Using VASP with PBEsol, we determined which thickness of a film with (11-20) faces brings the density of states near the Fermi level of TaNbN2 (P-6m2) to 0.49 states/eV per atom, allowing a deviation of 0.01 states/eV per atom. Runs are available at 4.4, 5.9, 7.3 and 8.8 Å and at no other settings.

Starting at 4.4 Å, we obtain 0.92 states/eV per atom. Since the first run was made at an extreme setting and the value obtained was too high, the remaining settings all lie on one side. Of these, 5.9 Å is the next, and it gives 0.54 states/eV per atom.

The previous step fell short of the target while moving the right way. The next setting, 7.3 Å, gives 0.51 states/eV per atom. This moves towards the target but does not reach it. Continuing in the same direction to 8.8 Å yields 0.49 states/eV per atom. The search therefore ends at 8.8 Å, with 0.49 states/eV per atom, after four runs.